At which strain along [110] under uniaxial stress does the volume per atom of SrCuSeF (P4/nmm) reach 18.068 Å³, within 0.009 Å³? I answer this with r2SCAN calculations in the unnamed plane-wave code. Runs are possible at -2, -1, 0, +1 and +2 %, and at no settings outside this list.

The run at 0 % comes first and gives 18.135 Å³. At this point the result was too high. It is known that stretching a crystal usually gives it more volume, so the next run used -2 % and gave 18.045 Å³. The target lies between the results at -2 % and 0 %, so I run at -1 %, which lies between them. It gives 18.088 Å³. No setting meets the target. Settings -2 % and -1 % are neighbours, and 18.068 Å³ falls between their results, yet both miss by more than the tolerance. I report -1 % as the closest, at 18.088 Å³, and note that linear interpolation puts the target near -1.5 %.